The aim here is to find the biaxial strain in the (001) plane at which the density of ZnO (P4_2/mnm) equals 5.329 g/cm³ to within 0.008 g/cm³. The calculations use PBEsol as implemented in the unnamed plane-wave code. Calculations are available only at 0, +1, +2 and +3 %.

The search starts at 0 %, where the result is 5.484 g/cm³. So far the value is too high. It is known that stretching a crystal usually lowers its density. The next run accordingly used +2 % and obtained 5.380 g/cm³. A linear estimate from the last two runs places the target near +3.0 %. The closest setting that can be used is +3 %, and it yields 5.329 g/cm³. This lies within the tolerance, and the search ends after three runs.